**A target transverse speed of sound among crystals of space group Cmc2_1**

Calculations with PBEsol in the unnamed plane-wave code search 12 crystals of space group Cmc2_1 for a transverse speed of sound of 1.63 km/s, within 0.10 km/s. One candidate is calculated at a time. The mean nearest-neighbour distance of every candidate is known from earlier calculations. It is listed in the following table.

```
candidate,mean nearest-neighbour distance (Å)
CdHg2SeS2,2.55
AlGa2N3,1.91
Sr2MgSb2,3.03
Ag2SnSeS2,2.46
Cu2GeSe2S,2.29
MnS,2.31
Si2N2O,1.67
Hf2N2O,1.97
CdHg2Se2S,2.57
Mg2AsN3,1.88
Al2InN3,1.92
MnSe,2.46
```

For crystals of space group Cmc2_1, earlier results link a larger mean nearest-neighbour distance with a lower transverse speed of sound in most cases. The choice of the next candidate followed this rule.

The first calculation, for CdHg2Se2S, gives 1.44 km/s. The result is below the target. So the next candidate has a smaller mean nearest-neighbour distance: Ag2SnSeS2, at 2.46 Å. It gives 1.59 km/s. This is the crystal that was looked for. No further crystals were checked.